**Share of S replaced by Se and the band gap of Li2SO4 (P2_1/c): locating a target value**

Exercise: at which share of S replaced by Se does the band gap of Li2SO4 (P2_1/c) reach 4.887 eV, within 0.100 eV? We answer this with calculations using PBE in SIESTA 5.4.2. Before these calculations, the structures had been relaxed with r2SCAN. Calculations are available only at 0, 25, 50, 75 and 100 %.

First, a run at 0 %. This gives 6.287 eV. Since the first run sits at the end of the range and gives a value that is too high, only one direction is open. We try 25 %. This gives 4.829 eV. This is within the tolerance, so the search ends. For exactly 4.887 eV, interpolation between the runs gives about 24.0 %.